Here we search among 11 crystals that contain lead for a minimum direct gap of 4.4 eV. A result within 0.1 eV counts as a match. We calculate the candidates one after another with mBJ in VASP. The atomic positions and cell shapes come from an earlier relaxation with PBEsol. Before we start, it helps to look at the known mean atomic mass of each candidate, listed below.

\begin{tabular}{lrr}
\hline
candidate & structure & mean atomic mass (u) \\
\hline
Sr2HfPbO6 & P4/mmm & 65.7 \\
Cs2SnPbI6 & P4/m & 135.3 \\
SrHf2PbO6 & P4/mmm & 74.8 \\
ZnPbSeS & P3m1 & 95.9 \\
TiSnPb2O6 & I4mm & 67.7 \\
SnPb2Se3 & I4/mmm & 128.3 \\
PbTe2O5 & P2\_1/c & 67.8 \\
Sn3PbTe4 & Pm-3m & 134.2 \\
ZrHfPb2O6 & Pmm2 & 78.0 \\
HfSnPb2O6 & I4/m & 80.8 \\
CdPb3Se3S & R3m & 125.4 \\
\hline
\end{tabular}

Earlier results for crystals that contain lead show that those with a higher mean atomic mass mostly have a smaller minimum direct gap. We can use this to guide our choice among the candidates.

Our first choice is Cs2SnPbI6, and the calculation gives 1.2 eV. Since the value is too low, a crystal with a lower mean atomic mass is chosen next. This is SrHf2PbO6, with 74.8 u, and it gives 4.3 eV. Because this result is within the tolerance, this crystal is the one we were looking for.